A sequence of runs with PBE in the unnamed plane-wave code is carried out to identify the pressure at which the density of NbP (I4_1md) equals 6.45 g/cm³ within 0.01 g/cm³. The settings considered here are restricted to -2, -1, 0, 0.9, 2.1, 4.5, 9, 15, 22.5 and 30 GPa.

A first calculation at 0 GPa gives 6.43 g/cm³. It is known that pressure raises the density. With the current value too low, the calculation was therefore repeated at 0.9 GPa, which yielded 6.46 g/cm³.

The result is therefore sufficiently close to the target of 6.45 g/cm³, and no further runs were needed. By interpolation between the runs, the target of exactly 6.45 g/cm³ is placed at about 0.600 GPa.